We have 14 crystals of space group P4/nmm, and we want to find one with a maximum lasting d-shell moment of 4.459 μB, within 0.100 μB. The maximum lasting d-shell moment is calculated with PBEsol+DMFT in w2dynamics 1.1.5 on the bands of Quantum ESPRESSO 7.5, one candidate at a time. The crystal structures used here were relaxed beforehand with a different method, r2SCAN. DMFT describes the paramagnet at 600 K. The table below lists the maximum instantaneous d-shell moment of each candidate, known from earlier calculations.

```
candidate  max. instantaneous moment of a d shell (μB)
TiHg                                               1.7
CoSiGe                                             1.3
Cr4GaTl                                            2.6
NiRu                                               1.6
TiVN                                               1.9
CrWSbO                                             3.7
PtRu                                               1.6
SrMnPF                                             4.5
PtRh                                               1.3
TiWSi4                                             1.6
NiSiGe                                             1.0
TaRuN                                              1.5
NiPtGe                                             1.0
CrWAsO                                             3.6
```

Let us use what is already known about crystals of space group P4/nmm. For these crystals, earlier results show that a larger maximum instantaneous d-shell moment mostly comes with a larger maximum lasting d-shell moment, and this helps us decide which candidate to try. We begin the search with TiWSi4. The result is 0.137 μB. Since the value is too low, a crystal with a larger maximum instantaneous d-shell moment is chosen next. This is SrMnPF, with 4.5 μB, and it gives 4.429 μB. We can stop here: this crystal meets the target of 4.459 μB.